Goal: a transverse strain of 0.433 % (tolerance 0.050 %) for ZrIn2F6 (C2/m), by adjusting the strain along [100] under uniaxial stress. Method: PET-MAD-S 1.6 in UPET 0.3.1. Calculations can be carried out at -2, -1, +1 and +2 % and at no other setting.

At +2 %, the first result was −0.538 %. The value so far is too low. Since a crystal that is stretched in one direction usually shrinks across it, I moved to −1 %, which gave 0.257 %. From a straight line through the last two runs I expected the target near −1.7 %. The run at −2 %, the nearest setting, gave 0.457 %. The result lies within the tolerance of the target, so no further runs are needed.

The following table gives each run I performed, in the order in which it was done.

| strain (%) | transverse strain (%) |
|---|---|
| 2 | −0.538 |
| −1 | 0.257 |
| −2 | 0.457 |